We have 14 point defects in crystals that contain titanium and want one whose substitution energy is 2.4 eV, give or take 0.1 eV. We calculate the substitution energy for one candidate after another with PET-OMat-S in UPET 0.3.1. We know the distance to the site's neighbours of every candidate from earlier calculations. The table shows them.

```
candidate  crystal structure                             defect  mean distance to neighbours (Å)
Hf2TiNbN4               P2/m         Ta-doped, cell of 32 atoms                             2.20
TiW2CN2                P-6m2         Mn-doped, cell of 24 atoms                             2.19
TiO2                I4_1/amd         Zn-doped, cell of 30 atoms                             2.08
Ti6TaVC4                  Cm         Hf-doped, cell of 24 atoms                             2.22
TiAlCo2              Heusler         Fe-doped, cell of 32 atoms                             2.51
TiV3Al2C2               P3m1         Ga-doped, cell of 32 atoms                             2.84
ZrTiSi2               Pmn2_1          V-doped, cell of 32 atoms                             2.62
TiNb2MoN4              P-3m1          W-doped, cell of 32 atoms                             2.15
ZrTi5                  P-6m2         Ta-doped, cell of 24 atoms                             3.00
KNaTiF6                F-43m         Rb-doped, cell of 36 atoms                             3.02
TiFe4Si3              P4/mmm          P-doped, cell of 32 atoms                             2.37
TiAl4Cu                 Cmmm         Fe-doped, cell of 24 atoms                             2.59
TiVCN                    R3m         Nb-doped, cell of 28 atoms                             2.17
ZrTiSe4                    –  Sb-doped, sheet, cell of 36 atoms                             2.90
```

We lean on a trend from earlier results. In point defects in crystals that contain titanium, the ones with a larger distance to the site's neighbours mostly show a lower substitution energy, and that tells us where to look.

We start with P-doped TiFe4Si3, and its substitution energy comes out at 0.7 eV.

That is too low, so we pick a crystal with a smaller distance to the site's neighbours: Zn-doped TiO2, at 2.08 Å, which gives 8.6 eV.

A straight line through the last two results aims at a distance to the site's neighbours near 2.31 Å. So we run Hf-doped Ti6TaVC4, whose distance to the site's neighbours of 2.22 Å is the closest left, and get 0.2 eV.

Fitting a straight line to the last two results, we land at a distance to the site's neighbours of roughly 2.18 Å. Among those left, Mn-doped TiW2CN2 is closest with 2.19 Å, and it gives 1.1 eV.

The result is below the target, so we go for a smaller distance to the site's neighbours. With W-doped TiNb2MoN4, at 2.15 Å, we get 2.4 eV.

Here we find it: this is the crystal we are after.